## Progress on a search of crystals of space group Cm by minimum direct gap

The question is which of 11 crystals of space group Cm has a minimum direct gap of 2.02 eV, within 0.05 eV. We calculate the minimum direct gap with HSE06 in VASP, one candidate at a time. We did not relax the structures with the same method. They had been relaxed with r2SCAN before these calculations. For each candidate we already know the mean atomic mass, as shown below.

<table>
<tr><th>candidate</th><th>mean atomic mass (u)</th></tr>
<tr><td>AlIn2SbAs2</td><td>88.04</td></tr>
<tr><td>Y3Sc3AlN7</td><td>37.62</td></tr>
<tr><td>Al4SbAs3</td><td>56.81</td></tr>
<tr><td>ScGa3O6</td><td>35.01</td></tr>
<tr><td>In4SbAs3</td><td>100.73</td></tr>
<tr><td>Ba4Y2ScGaSe10</td><td>90.64</td></tr>
<tr><td>In2Se2S</td><td>83.93</td></tr>
<tr><td>GaIn5As3P3</td><td>80.13</td></tr>
<tr><td>Ga4SbAs3</td><td>78.18</td></tr>
<tr><td>Ge2Sb2Te4S</td><td>103.47</td></tr>
<tr><td>Ba4Y2ScSbSe10</td><td>93.53</td></tr>
</table>

We let earlier results guide the search. For crystals of space group Cm, those with a higher mean atomic mass have mostly shown a smaller minimum direct gap.

Our first calculation was for AlIn2SbAs2. Its minimum direct gap is 0.78 eV.

Too low. We therefore moved to a lower mean atomic mass and took Al4SbAs3, with 56.81 u. It yields 1.83 eV.

The target lies higher, so we went to a crystal with a lower mean atomic mass: Y3Sc3AlN7, at 37.62 u, which gives 1.98 eV.

This crystal meets the target within the tolerance, so no further candidates were needed after three runs.